For Cd2TeSe (P3m1), I searched for the pressure that gives a lattice parameter c of 7.1313 Å within 0.0100 Å, using calculations with LDA in VASP. My calculations are limited to the settings 0, 2, 4 and 8 GPa.

For a starting point I chose 0 GPa. This gave 7.2053 Å. Because pressure usually shortens the lattice parameters, and my value was too high, I tried 2 GPa next and obtained 7.1262 Å.

Since this lies within the tolerance, I took it as the final result and stopped. Between the runs, the value should pass exactly 7.1313 Å at about 1.87 GPa, according to an interpolation.